### Matching a required minimum direct gap within a set of crystals of three elements

Which of 11 crystals of three elements has a minimum direct gap of 2.699 eV, within 0.100 eV? This was determined by calculating the minimum direct gap of one candidate at a time in Quantum ESPRESSO with LDA. Values of formation energy known from earlier calculations are listed below for each candidate:

```
candidate,structure,formation energy (eV/atom)
GaBP2,R3m,-0.174
SiGe5N8,R-3m,-0.511
GaIn3P4,P-43m,-0.247
Si4GeSn5,Imm2,0.113
Si2GeN4,R3m,-1.044
LaNbO4,C2/c,-3.508
MgGeN2,R3m,-0.665
NaNbO3,R3c,-2.837
Na3TaO8,I-42m,-1.639
HgAl2Se4,I-4,-0.670
TaGaO4,C2,-2.618
```

The choice was guided by a trend seen in earlier results for crystals of three elements: a higher formation energy mostly comes with a smaller minimum direct gap.

For GaIn3P4, taken as the first candidate, 0.808 eV is obtained. As the result is below the target, Na3TaO8 was chosen next for its lower formation energy (-1.639 eV/atom). This gives 2.868 eV. This is too high, so a crystal with a higher formation energy is taken next: Si2GeN4, with a formation energy of -1.044 eV/atom. It gives 2.610 eV. This crystal is thus the one that was sought, found after three runs.